### Finding a crystal with a chosen band gap among crystals that contain arsenic

Consider 12 crystals that contain arsenic. Using HSE06@PBE in GPAW 26.7.0, we calculate the band gap candidate by candidate until one reaches 3.06 eV within 0.10 eV. The calculations were done on structures relaxed beforehand with a separate method, PBE.

The mean atomic mass is already known for every candidate and is listed in the table below.

| candidate | mean atomic mass (u) |
|---|---|
| AsF3 (Fm-3m) | 33 |
| Ga2BAs3 (Imm2) | 63 |
| PbSbAsO6 (P312) | 56 |
| GaAsO4 (P3_121) | 35 |
| AlGa3As2P2 (Pm) | 56 |
| AgAu3As4O12 (C2) | 60 |
| Al3Ga3Sb2As4 (Cm) | 69 |
| Al3GaAs2P2 (Fmm2) | 45 |
| CaMgAsI (Pmm2) | 67 |
| Ga3AlAs4 (P-43m) | 67 |
| Al5In2As6P (Cm) | 60 |
| AlIn2As3 (Imm2) | 80 |

For crystals that contain arsenic, earlier results indicate that mean atomic mass and band gap mostly run against each other. A higher mean atomic mass tends to mean a smaller value of band gap, and we let this steer the search.

Beginning with GaAsO4, we find 4.91 eV.

The value lies above the target, so the next candidate should have a higher mean atomic mass. We take PbSbAsO6, with 56 u, and obtain 3.10 eV.

With this result the search ends, since the crystal matches the target of 3.06 eV.